# A search of crystals that contain carbon for a given median optical transition energy

We look for a median optical transition energy of 7.9 eV, within 0.1 eV, among 13 crystals that contain carbon. Each candidate gets its own r2SCAN calculation in VASP.

Earlier calculations give the minimum direct gap for each candidate. The values are listed below.

```
candidate	structure	minimum direct gap (eV)
Al3Ga5C6	Pm	1.357
CuSeCN	P6_3mc	2.174
YScC3N6	Cm	2.581
SiC	zinc blende	5.061
CuTeCN	P6_3mc	1.550
ZnCN2	R-3m	3.778
LuScC3N6	Cm	2.601
Mg2C3	Pnnm	2.983
CdCN2	R-3m	2.769
CuCNO	P6_3mc	1.737
GeCO4	I-4	5.909
SiC2N4	Pn-3m	4.821
CuCSN	P6_3mc	2.705
```

Among crystals that contain carbon, those with a larger minimum direct gap mostly have a higher median optical transition energy. We use this trend to choose the next candidate.

1. The search begins with Mg2C3. The result is 5.1 eV.
2. The result is below the target, so we pick a crystal with a larger minimum direct gap. This is SiC, with 5.061 eV. It yields 7.9 eV.

This crystal meets the target. No further candidates are needed.